We have 10 films with (0001) faces and want one with an ionisation energy of 8.35 eV, allowing 0.20 eV. Calculations with PBEsol in VASP are made for one candidate at a time. The atomic positions and cell shapes come from an earlier relaxation with PBE. For each candidate, the table lists the band gap from earlier calculations.

```
candidate      crystal structure                    film  band gap (eV)
Al2O3(0001)                 R-3c                   4.4 Å            3.4
Ge5S4O6(0001)                  –  10 Å, S at the surface            1.1
K3P(0001)               P6_3/mmc                   5.1 Å            0.3
Sc2O3(0001)                 R-3c                   7.2 Å            4.7
Y2O3(0001)                  R-3c                  10.1 Å            2.4
SnO2(0001)                P3_221                   6.4 Å            1.4
ScInO3(0001)                 R-3                  19.4 Å            2.7
Rh2O3(0001)                 R-3c                   9.3 Å            0.4
Li3Bi(0001)             P6_3/mmc                   8.5 Å            0.9
SiO2(0001)                P3_121                   5.5 Å            3.4
```

We let earlier results for films with (0001) faces guide the choice. In those, a larger band gap mostly came with a higher ionisation energy.

The first candidate is Li3Bi(0001), and its ionisation energy comes out as 3.11 eV. Too low, then, and so the next candidate should have a larger band gap. We take Sc2O3(0001) (4.7 eV) and find 8.28 eV. This crystal meets the requirement, which completes the search.